We have 14 crystals that contain magnesium. We want one whose band gap is 3.20 eV, give or take 0.10 eV. Candidates are calculated one by one with HSEsol in VASP. Before these calculations, each crystal structure had been relaxed with r2SCAN.

The table below gives the known mean atomic mass of each candidate.

```
candidate    structure  mean atomic mass (u)
MgCd2S3         Cmc2_1                    58
Mg2GeSnO6           R3                    34
MgZn2S3             Cm                    42
MgCdSe2           R-3m                    74
Mg3ZnTe2Se2       Cmmm                    69
Mg3Cd2Se2S3        R3m                    55
Mg3ZnTeSe3        Imma                    63
MgSiAs2          I-42d                    51
MgSnO2          P4/nmm                    44
Mg2AgSb        Heusler                    70
MgZn4S5            R3m                    45
Mg5CdAs4         P-42m                    53
MgZnCd2O4           P1                    47
Mg2ZnCd3S6        P2/m                    54
```

Earlier work on crystals that contain magnesium helps here. In those crystals, the band gap mostly falls as the mean atomic mass rises. So we pick candidates accordingly.

1. We begin with MgSiAs2. It gives 1.77 eV.
2. This is below the target. Next comes Mg2GeSnO6, whose mean atomic mass is lower: 34 u. It gives 4.26 eV.
3. The last two results, joined by a straight line, point to a mean atomic mass of roughly 41 u. Next: MgZn2S3 (42 u), result 3.47 eV.
4. A straight line through the last two results puts the target at a mean atomic mass of about 45 u. Of the candidates left, MgZn4S5 comes nearest, at 45 u, and it gave 3.35 eV.
5. Drawing a straight line through the last two results suggests a mean atomic mass of about 49 u. Next is MgZnCd2O4, which comes nearest with 47 u. It returns 1.90 eV.

Consider where the search has led. The rule we followed, together with the results, puts the mean atomic mass of the wanted crystal between 45 u and 47 u. We have no untried candidate in that range, so the search stops. Of all the results, that of MgZn4S5 came nearest, at 3.35 eV.